This search uses AFQMC in the unnamed plane-wave code to calculate the cohesive energy of 8 crystals of two elements, one at a time, until one comes to 3.8 eV/atom within 0.1 eV/atom. Before these calculations, the crystal structures were relaxed with r2SCAN+rVV10. For every candidate, the mean atomic mass is known in advance, as the table shows.

\begin{tabular}{lr}
\hline
candidate & mean atomic mass (u) \\
\hline
MgS (Cmcm) & 28.18 \\
BN (wurtzite) & 12.41 \\
BN (Fmm2) & 12.41 \\
BN (P6\_3/mmc) & 12.41 \\
PbS (Cmcm) & 119.63 \\
BN (zinc blende) & 12.41 \\
CO2 (Pbcn) & 14.67 \\
CdS (Cmcm) & 72.23 \\
\hline
\end{tabular}

In earlier results for crystals of two elements, a lower cohesive energy mostly came with a higher mean atomic mass, so the mean atomic mass serves as a guide.

The first candidate is CO2, with a cohesive energy of 5.7 eV/atom. The result is above the target. Moving to a higher mean atomic mass, we try MgS (28.18 u), which gives 3.9 eV/atom. That matches 3.8 eV/atom closely enough, so this crystal is the one.